We want the Debye temperature of CdS (zinc blende) to come to 180.7 K, within 2.0 K, and ask which share of S replaced by Se achieves this. The answer comes from PET-OMAD-S calculations in UPET. The choice is restricted to 0, 25, 50, 75 and 100 %, since these are the only settings at which a run can be made.

At 0 %, the starting point, the result is 213.1 K. Starting at an end of the range gave a value that was too high. That leaves a single direction to search in, and the next choice is 50 %. It yields 190.0 K. A straight line through the last two runs reaches the target at about 70 %. The nearest setting available is 75 %, which gives 181.8 K. The search is finished, since this value is close enough to 180.7 K. It took three runs.